The aim is to locate the strain along [110] under uniaxial stress for which LiAl (Fd-3m) has a transverse strain of 0.300 %, accurate to 0.040 %, and unnamed-code calculations at the r2SCAN level serve this purpose. In practice this question can only be addressed at -2, -1, +1 and +2 %, since these are the only settings at which runs are possible.

A calculation at -1 % provides the starting value of 0.175 %. The result so far was too low, and since a crystal that is stretched in one direction usually shrinks across it, the next run used -2 %, which gave 0.327 %. As this result falls within the tolerance around the target of 0.300 %, the search stopped at this point.